It is to be determined at which strain along [11-20] under uniaxial stress the volume per atom of TiS (NiAs type) reaches 14.275 Å³, within 0.010 Å³. This is answered by calculations with PBEsol in VASP 6.6.1. Runs are restricted to the settings -1.5, 0, +1.5 and +3 %.

A first calculation at +1.5 % yields 14.371 Å³. Because stretching a crystal usually gives it more volume and the current value is too high, -1.5 % is chosen for the next run. It yields 14.174 Å³. A straight line through the last two runs reaches the target at about 0.0 %. The nearest available setting, 0 %, is used next and gives 14.276 Å³. The search therefore ends, the target of 14.275 Å³ having been reached within the tolerance after three runs.

A complete record of the runs is given in the following table, ordered as they were performed.

| strain (%) | volume per atom (Å³) |
|---|---|
| 1.5 | 14.371 |
| -1.5 | 14.174 |
| 0 | 14.276 |